**Tuning the band gap of MgSiN2 (Pna2_1) through the shear strain between [010] and [001]**

For MgSiN2 (Pna2_1), the band gap is to be brought to 4.19 eV, within 0.01 eV, by varying the shear strain between [010] and [001]. Calculations with LDA in Quantum ESPRESSO supply the values. Results can be obtained at 0, +2.25, +4.5 and +6.75 %, but not at intermediate settings.

At 0 %, the starting point, the result is 4.31 eV. A value too high at the extreme setting leaves settings on one side only. Of these, +4.5 % comes next. Its result is 4.19 eV. This is within the tolerance, and the search ends.